To find where the mean nearest-neighbour distance of Mg2AlAgSe4 (I-42m) comes to 2.475 Å, within 0.001 Å, we vary the biaxial strain in the (001) plane and calculate each setting with PET-OMAD-S in UPET. We can compute the crystal only at 0, +0.8, +1.6 and +2.4 %.

The first run, at 0 %, gives 2.469 Å.

So far the result is too low, and physics points the way: stretching a crystal usually moves its atoms apart. The search therefore tries +1.6 % and obtains 2.475 Å.

That is within the tolerance, so the search stops here.